Finding the pressure that gives Zn3As2 (Pn-3m) the right lattice parameter a

Calculations with PBEsol in VASP 6.6.1 are used to track down the pressure at which the lattice parameter a of Zn3As2 (Pn-3m) comes to 5.7590 Å, allowing a margin of 0.0070 Å. Because runs can only be performed at 0, 1.5, 3 and 6 GPa, the question comes down to choosing among these settings.

The search begins at 6 GPa, where the result is 5.6985 Å.
It is known that pressure usually shortens the lattice parameters. Since the value found so far is too low, the search shifts accordingly to 3 GPa, where the result is 5.7635 Å.
This is within the tolerance of the target value, so no further runs are needed.
Between the runs, the value would hit exactly 5.7590 Å at about 3.21 GPa.